### Crystals of space group R3 that contain oxygen: looking for a given band gap

Using r2SCAN in VASP, we calculate the band gap of candidates from a set of 10 crystals of space group R3 that contain oxygen, one at a time, until one lies within 0.20 eV of 2.45 eV. We did not relax the structures with the same method. They had already been relaxed with PBE.

Before starting, here is the mean atomic mass of every candidate, taken as known.

```
candidate,mean atomic mass (u)
NaLiTa2O6,48.8
Mg2ZrSiO6,26.4
Hf2AlCuO6,54.4
BaSc2SnO6,44.2
Fe3TeO6,39.1
SrSc2SnO6,39.2
MgCdW2O6,60.0
CaSc2SnO6,34.5
AlFe2BiO6,44.4
YSc2AlO6,30.2
```

Earlier results for crystals of space group R3 that contain oxygen show that those with a higher mean atomic mass mostly have a smaller band gap. We use this to guide the choice. For SrSc2SnO6, the first crystal we try, the result is 3.64 eV. We are above the target. The next crystal, AlFe2BiO6, has a higher mean atomic mass (44.4 u) and gives 1.30 eV. A linear estimate from the last two results points to a mean atomic mass of roughly 41.8 u. The closest candidate left is BaSc2SnO6, at 44.2 u, which gives 3.43 eV. After three runs, the search ends without a match. Going by the results so far and the rule we used to choose candidates, the crystal we want should have a mean atomic mass between 44.2 u and 44.4 u, but none of the untried candidates falls in that range. The closest result was the one for BaSc2SnO6, at 3.43 eV.